To establish the pressure that gives NiPd2PtSi4 (Pm) a lattice parameter b of 3.373 Å, within 0.002 Å, a series of PET-MAD-S 1.6 calculations is run in UPET. Calculations are available only at 0, 1.5, 3, 4.5 and 6 GPa.

The search begins at 1.5 GPa, where the result is 3.411 Å. Pressure usually shortens the lattice parameters, as is known. As the value so far is too high, the search continues with 4.5 GPa, which produces 3.386 Å. A linear estimate from the last two runs places the target at about 6.1 GPa. The run is made at 6 GPa, the nearest available setting, and gives 3.374 Å. With this result inside the tolerance, the search is complete after three runs.